# A hunt through crystals that contain ruthenium for a given mean nearest-neighbour distance

There are 13 crystals that contain ruthenium to choose from. We want one with a mean nearest-neighbour distance of 2.3958 Å, give or take 0.0100 Å. Each candidate is calculated in turn with MACE-MPA-0 in MACE. For each candidate, the table shows its known mean atomic mass.

| candidate | structure | mean atomic mass (u) |
|---|---|---|
| TiCoRuMo | Pmmm | 76 |
| RuRe | P3m1 | 144 |
| ZnNiRu2 | P4/mmm | 82 |
| Co3Ru2W | P3m1 | 94 |
| Cu2Ru | Immm | 76 |
| Co3Ru2Mo | P3m1 | 79 |
| NiRu3 | Pmmm | 90 |
| Ti4Ni3RuSi4 | Pm | 48 |
| CdAu2Ru2Ge | P-6m2 | 130 |
| BaSrTiRuO6 | P4_2/mmc | 47 |
| NiRu2Si2Ge | P4/mmm | 65 |
| SrHfRu2Si2 | P4mm | 87 |
| NbRu | P4/mmm | 97 |

The choice follows a trend seen in earlier results for crystals that contain ruthenium. In these crystals, the mean nearest-neighbour distance mostly rises with the mean atomic mass. A higher mean atomic mass usually means a larger mean nearest-neighbour distance.

Cu2Ru comes first. It gives 2.5201 Å. Too high. Ti4Ni3RuSi4 has a lower mean atomic mass, namely 48 u, so it comes next. It gives 2.4174 Å. The result is above the target. We turn to a crystal with a lower mean atomic mass: BaSrTiRuO6, at 47 u. Its result is 2.1599 Å. The search has not found the crystal it was after. Its mean atomic mass should be between 47 u and 48 u, judging by the results so far and by the rule that steered the search. None of the candidates not yet tried lies there. The nearest result was for Ti4Ni3RuSi4, at 2.4174 Å.